### Finding the pressure that gives GaInO3 (C2/m) a chosen band gap

Which pressure gives GaInO3 (C2/m) a band gap of 1.144 eV, within 0.010 eV? To find out, we calculate the band gap with PBE in CP2K 2026.2 at several settings. Only the settings 0, 2, 4, 6 and 8 GPa are open to calculation, and no values in between can be tried.

Our first calculation is made at 0 GPa. It gives 1.087 eV. Starting at an end of the range gave a value that was too low. That leaves a single direction to search in, and the next choice is 2 GPa. It yields 1.147 eV. This result lies within the tolerance, which completes the search. Between the runs, interpolation gives about 1.90 GPa as the setting for exactly 1.144 eV.